Determination of the biaxial strain in the (010) plane at which Al2GaInO6 (Cm) reaches a specified band gap

At which biaxial strain in the (010) plane does the band gap of Al2GaInO6 (Cm) come to 4.863 eV, to within 0.010 eV? Calculations with HSE06 in the unnamed code are used to answer this. The structural parameters on which these values rest were obtained in an earlier relaxation with PBEsol. Calculations are available only at the following settings: -3, -2, -1 and 0 %.

The search begins at 0 %, where the result is 4.662 eV. At the extreme setting used first, the value was too low. This leaves only the settings on one side to be tried. The run at −1 % gives 4.766 eV. A linear estimate based on the last two results places the target near −1.9 %. The closest setting that can be used is −2 %, and it yields 4.859 eV. With this result inside the tolerance, the search is complete after three runs.